Finding the biaxial strain in the (010) plane that gives VReMo2S8 (Pmm2) a chosen strain normal to the plane

For VReMo2S8 (Pmm2), the strain normal to the plane should reach −0.393 %, within 0.060 %. The task is to find the biaxial strain in the (010) plane at which this happens. Each run is an r2SCAN+D3(BJ) calculation in VASP 6.6.1. The set of possible settings is -2.4, -1.2, +1.2 and +2.4 %, and no others can be run.

A first run is made at −2.4 %. It gives 0.786 %. So far the result is too high. Since a crystal that is stretched in a plane usually gets thinner across it, the next setting should be −1.2 %. The run with −1.2 % gives 0.360 %. Following a straight line through the last two points, the target lies near +0.9 %. The next run is therefore at +1.2 %. It gives −0.196 %. The last two runs define a straight line. This line reaches the target at roughly +2.1 %. The run at the nearest setting, +2.4 %, gives −0.367 %. The target of −0.393 % is met within the tolerance. The search took four runs.